This search runs through 16 crystals that contain germanium one at a time, calculating the volume per atom with PET-OMat-S in UPET, until one gives 24.49 Å³ within 0.50 Å³. The candidates and their known mean atomic masses:

| candidate | mean atomic mass (u) |
|---|---|
| Ni2SiGe (P2_1/m) | 55 |
| CoCuSiGe (Pmc2_1) | 56 |
| Mo2SiGe (P2_1) | 73 |
| Si8GeC7 (Pm) | 24 |
| Ge3C (C2/m) | 57 |
| Fe6RuGe (P4/mmm) | 64 |
| Ni3MoSi2Ge2 (Pm) | 59 |
| HfWSi2Ge2 (C2) | 94 |
| YTlGe (Cmcm) | 122 |
| Ge4Bi3SbTe10 (Pm) | 129 |
| TiIr6SiGe5 (P-6m2) | 122 |
| TaNbGeO6 (P4_2nm) | 49 |
| FeGe (P2_13) | 64 |
| Mn6SiGe (P4/mmm) | 54 |
| SiGe2 (C2/m) | 58 |
| CoNiSiGe (Pmc2_1) | 55 |

For crystals that contain germanium, earlier results link a higher mean atomic mass to a larger volume per atom in most cases. Candidates are chosen with this in mind.

For Si8GeC7, the first candidate, the volume per atom is 11.52 Å³. The result falls short of the target. Next comes HfWSi2Ge2, whose mean atomic mass is higher at 94 u. Result: 15.67 Å³. Below target, so the next candidate is Ge4Bi3SbTe10, with a higher mean atomic mass of 129 u. It gives 33.72 Å³. This is too high, so the next candidate has a lower mean atomic mass: YTlGe, with 122 u. It gives 24.50 Å³. This matches 24.49 Å³ within the tolerance. The search ends here.